We looked for the share of Li replaced by Na that brings the mean nearest-neighbour distance of Li8HfO6 (R-3) to 2.02 Å, with a tolerance of 0.03 Å, using PBE in CP2K. The calculations could be done at 0, 12.5, 62.5 and 100 % only.

The first run, at 0 %, gives 1.94 Å. The value from the first run, at the extreme setting, was too low. With only one direction left to go, we moved on to 62.5 %. This run gave 2.10 Å.

The linear estimate from the last two runs is about 31 %. We used 12.5 %, the nearest available setting, which gives 1.95 Å. Neither 12.5 % nor 62.5 % gets within the tolerance of the target, even though 2.02 Å lies between their results and no setting lies between them. The best we have is 12.5 % at 1.95 Å. Interpolating linearly gives an estimate of about 36 %.